To find which of 11 crystals of two elements has a density of 10.416 g/cm³ within 0.400 g/cm³, we run PBEsol calculations in the unnamed code, one candidate at a time.

For guidance, the table below gives the known mean atomic mass of every candidate.

| candidate | structure | mean atomic mass (u) |
|---|---|---|
| NaSb | rock salt | 72 |
| Zr3N | P6_322 | 72 |
| PdSe | NiAs type | 93 |
| Co4Pd3 | C2/m | 79 |
| TiP | rock salt | 39 |
| ZrO2 | P2_1/c | 41 |
| FeCo | CsCl type | 57 |
| PtGe | I-4m2 | 134 |
| Au2Pb | I4_1/amd | 200 |
| MgO | zinc blende | 20 |
| GeS2 | Fdd2 | 46 |

Earlier results for crystals of two elements show that those with a higher mean atomic mass mostly have a higher density, which helps guide the choice here.

The first candidate is ZrO2, with a density of 5.866 g/cm³. With the result below the target, we try Co4Pd3, whose mean atomic mass of 79 u is higher. Its result is 10.602 g/cm³. This crystal fits the target of 10.416 g/cm³, which ends the search.